Goal: find the biaxial strain in the (001) plane at which LiInO (P4/mmm) has a mean nearest-neighbour distance of 2.106 Å, within 0.001 Å. We use LDA calculations in ABINIT 10.8.3. Values are available at -2.25, -1.5, -0.75 and 0 %. Other settings have no entries.

The first run, at 0 %, gives 2.116 Å.

So far the result is too high. We know that stretching a crystal usually moves its atoms apart. This points to -0.75 %, which gives 2.107 Å. This is within the tolerance. The search ends here.